We look for the biaxial strain in the (001) plane at which ZrVC2 (P4/mmm) has a volume per atom of 11.583 Å³, within 0.050 Å³, using PBE calculations in VASP 6.6.1. Calculations are available only at the following settings: -1.5, 0, +1.5 and +3 %.

Starting at +1.5 %, the run gives 11.409 Å³. So far the result is too low. It is known that stretching a crystal usually gives it more volume. The search therefore continues with +3 % and obtains 11.681 Å³. Neither +1.5 % nor +3 % gives a result within the tolerance, although the target of 11.583 Å³ falls between them and no setting lies in between. Of the two, +3 % comes closer, with 11.681 Å³. A straight line through both results meets the target at roughly +2.5 %.